# Screening crystals of four elements by their density

Which of 13 crystals of four elements has a density of 5.9 g/cm³, within 0.2 g/cm³? To find out, we calculate the density with PBEsol in VASP, one candidate at a time. To guide the search, we can use the mean atomic mass of each candidate, which is already known and given in the table.

| candidate | mean atomic mass (u) |
|---|---|
| La2HfNiO6 (P4/mmm) | 61 |
| VMn3Al2B4 (Cm) | 31 |
| K5NaSb2O8 (P2) | 37 |
| NbCrCN (R3m) | 43 |
| Sr2TiSnO6 (Fm-3m) | 44 |
| SrCaPb2O6 (I-42m) | 64 |
| HfZnCdPd (Pmmm) | 116 |
| ZrHf2TiSe8 (P-42m) | 94 |
| RbKTc2O8 (I-4) | 37 |
| Al2Co2NiAg (P-4m2) | 56 |
| ZrRu6Si3Ge3 (P-6m2) | 77 |
| Ti5AlSiC3 (R3m) | 33 |
| In5SbAs2P2 (Imm2) | 91 |

Our choice was guided by earlier results for crystals of four elements, which show that those with a higher mean atomic mass mostly also have a higher density.

1. The calculation for HfZnCdPd, the first candidate, gives 11.1 g/cm³.
2. That is too high. The next candidate should have a lower mean atomic mass, so we choose Sr2TiSnO6, with 44 u, and obtain 5.8 g/cm³.

This is the crystal we were looking for, so the search ends here after two runs.